Target band gap search in crystals that contain oxygen

Using VASP with LAK, candidates from 8 crystals that contain oxygen are calculated one by one until one has a band gap of 3.367 eV within 0.080 eV. Relaxation of the structures had been done with r2SCAN ahead of these runs. For guidance, the known mean atomic mass of each candidate appears in the following table.

| candidate | mean atomic mass (u) |
|---|---|
| MgSc2PbO6 (Imm2) | 42 |
| TiO2 (C2/m) | 27 |
| YTiAl2O6 (R3) | 29 |
| MgZnGeO4 (Cm) | 32 |
| NaLaTi2O6 (Imm2) | 35 |
| Hf3NbO8 (P2/m) | 63 |
| ZrHfNbVO8 (I-4) | 45 |
| CdGe2SnO7 (C2) | 44 |

Guiding the choice is a trend from earlier results for crystals that contain oxygen: those with a higher mean atomic mass mostly have a smaller band gap. Starting with NaLaTi2O6 gives 2.660 eV. That is too low, so a crystal with a lower mean atomic mass is next: YTiAl2O6, whose mean atomic mass is 29 u. It gives 0.965 eV. The result for YTiAl2O6 moved away from the target, against the rule of thumb, so mean atomic mass is not all that counts. The search goes on. With the value too low, TiO2 is tried next for its lower mean atomic mass of 27 u. Result: 3.365 eV. That matches the target of 3.367 eV, so this is the crystal the search was looking for. Total: three runs.